Search among 11 crystals that contain boron for a volume per atom of 10.8 Å³, within 0.3 Å³. Each candidate is calculated separately with PBE, using the unnamed code.

For each candidate, the mean atomic mass is already available:

| candidate | structure | mean atomic mass (u) |
|---|---|---|
| InB3 | R-3 | 36.81 |
| Ba2B5 | P6/mmm | 46.96 |
| CaB2 | I4_1/amd | 20.57 |
| SiB6 | P6mm | 13.28 |
| BSe | rock salt | 44.89 |
| Sc3BN2 | P4/mmm | 28.95 |
| SiBN2 | P6/mmm | 16.73 |
| W5B | P6/mmm | 155.00 |
| BeB2P3 | Amm2 | 20.59 |
| ScB2P3 | P4/mmm | 26.58 |
| Al3BSb2 | P4/mmm | 55.88 |

Among crystals that contain boron, a higher mean atomic mass has mostly gone with a larger volume per atom in earlier results. The search uses this as a guide.

CaB2 is calculated first and gives 12.3 Å³. The value is above the target. The next candidate, SiB6, has a lower mean atomic mass of 13.28 u and yields 9.8 Å³. The value is below the target. The next candidate, SiBN2, has a higher mean atomic mass of 16.73 u and yields 10.3 Å³. The search ends without a match. From the results so far and the rule that guided the search, the wanted crystal should have a mean atomic mass between 16.73 u and 20.57 u, but none of the untried candidates falls in that interval. The closest result was that of SiBN2, at 10.3 Å³.